Our target is a minimum direct gap of 1.477 eV for NaBiS2 (R-3m), within 0.007 eV. We vary the strain along [11-20] under uniaxial stress and calculate each setting with PBEsol in Quantum ESPRESSO. At present the workflow accepts just the settings 0, +1, +2 and +3 %.

The first run, at 0 %, gives 1.547 eV.
At the outermost setting the first run gives a value that is too high. The remaining candidates all lie on one side, and the next run, with +2 %, gives 1.490 eV.
The change goes the right way but does not reach the target yet. A run further on, at +3 %, gives 1.456 eV.
The results for the neighbouring settings +2 % and +3 % straddle 1.477 eV, and neither is close enough. The search settles on +2 %, the closer of the two, with 1.490 eV. A linear fit between them reaches the target at about +2.4 %.